The task is to find, among 10 crystals of space group I-42m, a crystal with a band gap of 2.810 eV, to within 0.100 eV. Each candidate is calculated separately with LDA in Quantum ESPRESSO. The mean nearest-neighbour distance of each candidate has been calculated before. These results are collected below.

| candidate | mean nearest-neighbour distance (Å) |
|---|---|
| Au2HgSiTe4 | 2.620 |
| Cu2HgSiS4 | 2.215 |
| Zn2GeSe4 | 2.381 |
| Zn2AlAgS4 | 2.286 |
| Cu2HgSiSe4 | 2.357 |
| CdCu2SiTe4 | 2.558 |
| Pt4TeS3 | 2.334 |
| KLaZr2O6 | 2.173 |
| Al3GaTe4 | 2.784 |
| Na3TaO8 | 1.739 |

Earlier results for crystals of space group I-42m show that those with a larger mean nearest-neighbour distance mostly have a smaller band gap. We use this to guide the choice. We begin with Zn2GeSe4. Its band gap comes out as 1.287 eV. The value is below the target. We therefore choose Cu2HgSiS4, which has a smaller mean nearest-neighbour distance of 2.215 Å, and obtain 0.519 eV. The rule of thumb fails for Cu2HgSiS4. Its result lies further from the target, so the mean nearest-neighbour distance does not tell the whole story. We go on. We are below the target, so the next crystal should have a smaller mean nearest-neighbour distance. Na3TaO8 fits, with 1.739 Å, and gives 2.868 eV. The calculation for Na3TaO8 gives 2.868 eV, which is close enough. This is the answer.